At which pressure does the mean nearest-neighbour distance of Ba2TiSnO6 (P4/mmm) reach 2.1654 Å, within 0.0030 Å? Calculations with rigid-ion Morse in LAMMPS 22 Jul 2025 answer this. Only the settings 0, 4, 8 and 16 GPa are available for a run, and the search stays within them.

At 8 GPa, the first calculation yields 2.1412 Å. So far the value is too low. We know that pressure usually brings the atoms closer together. This points to 4 GPa as the next setting, and it yields 2.1560 Å. A linear estimate gives about 1.5 GPa. Since 0 GPa is the nearest available setting, we run it and get 2.1726 Å. Neither 0 GPa nor 4 GPa reaches the target within the tolerance, although their results lie on either side of 2.1654 Å, and no setting exists between them. The search therefore reports 0 GPa, the closer of the two, with 2.1726 Å. Connecting the two results by a straight line gives about 1.7 GPa for the target.